Using tblite 0.8.0 at the GFN1-xTB level, I search for the biaxial strain in the (11-20) plane that brings the minimum direct gap of BP (wurtzite) to 2.460 eV, with a tolerance of 0.020 eV. For this question I was limited to 0, +0.75, +1.5 and +2.25 %.

I start at +0.75 % and obtain 2.586 eV.
The value so far exceeds the target. To find the right direction, I make a second run at +1.5 % and find 2.456 eV.
The result agrees with 2.460 eV within the tolerance, which concluded the search. In total I made two runs.